To find which of 11 crystals that contain sulfur reaches an electronic permittivity of 6.1 within 0.1, the candidates are calculated one by one with LDA in VASP 6.6.1. Structural relaxation had already been done with r2SCAN, and the calculations use those structures. From earlier calculations, the band gap is available for every candidate. These values appear in the table that follows.

```
candidate          band gap (eV)
Mg2AlAgS4 (I-42m)            2.2
MgS (NiAs type)              3.2
ZnS (P6_3mc)                 2.0
CaMgAlAgS4 (I-4)             2.0
Mg3SeS2 (Cmcm)               2.9
LiYS2 (I-42d)                2.8
ZnS (zinc blende)            1.9
BeCdSeS (Pmm2)               1.4
HfSiS4 (I4_1/amd)            1.6
Mg6SeS5 (P-62m)              3.0
AlAgS2 (P6_3/mmc)            1.5
```

As earlier results for crystals that contain sulfur show, those with a larger band gap tend to have a lower electronic permittivity, which serves as a guide in choosing candidates.

The first candidate is LiYS2, with an electronic permittivity of 4.4.

Too low a result points to a smaller band gap, and ZnS (zinc blende), at 1.9 eV, is calculated next, yielding 6.2.

This crystal is therefore the one that was sought.